The aim is a density of 8.78 g/cm³ (tolerance 0.02 g/cm³) for CoRuSiGe (P4mm), to be reached by adjusting the biaxial strain in the (110) plane. All runs are carried out with SIESTA 5.4.2 at the LDA level. Calculations are available only at the settings -3, -2, -1 and 0 %.

The first run, at 0 %, gives 8.67 g/cm³. So far the value is too low. It is known that stretching a crystal usually lowers its density, and the search is therefore moved to -1 %, where 8.79 g/cm³ results.

The result agrees with the target, 8.78 g/cm³, to within the tolerance. The search is therefore stopped. Interpolating between the runs, a value of exactly 8.78 g/cm³ is expected at about -0.92 %.